Among 10 crystals of space group P3m1, we look for an elastic constant C44 of 25 GPa, within 6 GPa. One candidate at a time, PET-OMat-S calculations in UPET 0.3.1 give the elastic constant C44.

For each candidate, we already know the mean nearest-neighbour distance from previous calculations. The table collects these values.

```
candidate	mean nearest-neighbour distance (Å)
Zn2Cd4Se3S3	2.51
Zn5HgTe4Se2	2.60
Al2InSbAs2	2.54
B2PN	1.70
Si3GeSn2C4	2.03
Al3BSbP3	2.32
NiCuMo	2.56
Cd2HgS3	2.58
TaVMoP3	2.45
CoPt2Mo3Si3	2.46
```

The choice of candidates follows earlier results for crystals of space group P3m1, in which those with a larger mean nearest-neighbour distance mostly show a lower elastic constant C44.

1. Our first calculation, for Cd2HgS3, yields 15 GPa.
2. The result is too low. Next comes Al2InSbAs2, whose mean nearest-neighbour distance is smaller at 2.54 Å, and it yields 27 GPa.

The search therefore ends with this crystal as the one we are looking for.